Tuning the volume per atom of YOs2ReSi2 (Cmmm) through the pressure

To find the pressure at which YOs2ReSi2 (Cmmm) attains a volume per atom of 16.20 Å³, within 0.02 Å³, we performed a series of PBE calculations with GPAW 26.7.0. Since runs are possible only at 0, 1.5, 3, 4.5 and 6 GPa, the answer is restricted to these values.

We began at 0 GPa, where the calculation yields 16.51 Å³. It is known that pressure lowers the volume per atom. As the current result was too high, this pointed to 3 GPa as the next setting, and the run there gave 16.29 Å³. From a linear estimate through the previous two runs, the target should lie at about 4.2 GPa. The closest setting that can be used is 4.5 GPa, and it gives 16.19 Å³. At 4.5 GPa, the value of 16.19 Å³ meets the target of 16.20 Å³, after three runs in total.